Here the question is which crystal among 11 crystals that contain indium reaches a c-axis phonon-limited resistivity at 300 K of 43 μΩ cm, within 1 μΩ cm. We calculate the c-axis phonon-limited resistivity at 300 K candidate by candidate with PBEsol in the unnamed plane-wave code.

The following table shows the Fermi velocity for each candidate, as obtained in earlier calculations.

```
candidate	structure	mean Fermi velocity (×10⁵ m/s)
Hf2InC	R-3m	6.2
InAg	WC type	11.6
Ta3In	P4/mmm	3.7
InPd2Sb	P-6m2	7.3
InAg2	R-3m	11.5
InAg2Au	P-3m1	10.4
InAg2Sb	P-6m2	9.4
InCuPd2	I4/mmm	10.2
InCu2Sb	P-6m2	10.0
In2AsP	R-3m	7.1
InAuPdSb	P3m1	8.5
```

We can guide the search with a trend seen in earlier results for crystals that contain indium: where the Fermi velocity is higher, the c-axis phonon-limited resistivity at 300 K is mostly lower.

1. As a first candidate we take InCu2Sb, which gives 10 μΩ cm.
2. Too low. A crystal with a lower Fermi velocity should bring us closer, so we try Ta3In with 3.7 ×10⁵ m/s, which gives 43 μΩ cm.

The search among the crystals is complete, since this one meets the target of 43 μΩ cm.